The aim is to find the biaxial strain in the (001) plane that brings the volume per atom of CsRbOs4O12 (I-4m2) to 13.843 Å³ with a tolerance of 0.030 Å³. Calculations are carried out at the PBEsol level in the unnamed plane-wave code. The settings considered here are limited to -3, -2, -1 and 0 %.

The search begins at −1 %, where the value is 14.207 Å³. The present value is too high. Because stretching a crystal usually gives it more volume, the appropriate next setting is −2 %, and this yields 14.029 Å³. The last two runs, joined by a straight line, indicate a setting of about −3.0 %. The nearest available choice is −3 %, returning 13.851 Å³. As this matches 13.843 Å³ within the tolerance, the procedure is complete after three runs.